## The defect formation energy of boron vacancies in crystals that contain arsenic: looking for a match

Among 9 boron vacancies in crystals that contain arsenic, we are looking for one whose defect formation energy is 1.71 eV, to within 0.06 eV. Each candidate is calculated in turn with PET-OMat-S in UPET. The table below gives the outward shift of the neighbours for each candidate, taken from earlier calculations.

| candidate | crystal structure | defect | mean outward shift of neighbours (Å) |
|---|---|---|---|
| B2AsN | P-4m2 | B vacancy, cell of 31 atoms | 0.4 |
| B2SbAs | R3m | B vacancy (next to 3 As and 1 Sb), cell of 27 atoms | 0.0 |
| AlB5As6 | Pm | B vacancy (site 4 of 5), cell of 23 atoms | 0.0 |
| GaB6As | C2 | B vacancy (site 11 of 12), cell of 31 atoms | -0.2 |
| GaB2AsN2 | Cm | B vacancy (2-fold site), cell of 35 atoms | 0.4 |
| GaB5As6 | Pmm2 | B vacancy (site 3 of 3), cell of 23 atoms | 0.0 |
| BAs | zinc blende | B vacancy, cell of 31 atoms | 0.0 |
| AlBAs2 | P-4m2 | B vacancy, cell of 31 atoms | 0.0 |
| Ga3BAs4 | P3m1 | B vacancy, cell of 31 atoms | 0.1 |

Earlier results show that, for boron vacancies in crystals that contain arsenic, the defect formation energy is mostly lower where the outward shift of the neighbours is larger. This is the rule we use to pick candidates.

1. The search opens with the B vacancy in AlBAs2, whose calculated defect formation energy is 0.91 eV.
2. We are too low, which points to a crystal with a smaller outward shift of the neighbours. With -0.2 Å, the B vacancy in GaB6As fits, and it gives 1.68 eV.

That makes this crystal the one we wanted, and the search is done.